The biaxial strain in its plane at which the mean nearest-neighbour distance of InBiSb4Te9 (single layer) attains 2.9790 Å, to within 0.0010 Å, is to be determined. For this purpose, calculations are carried out with PBEsol using VASP 6.6.1. The settings open to calculation are restricted to -1.6, -0.8, 0, +0.8 and +1.6 %.

The starting point is 0 %, for which 2.9863 Å is found.

The value obtained so far is too high. Since stretching a crystal usually moves its atoms apart, the next run is made at -0.8 %, which gives 2.9794 Å.

The deviation from the target of 2.9790 Å is within the tolerance, so the search stops here, after two runs in all.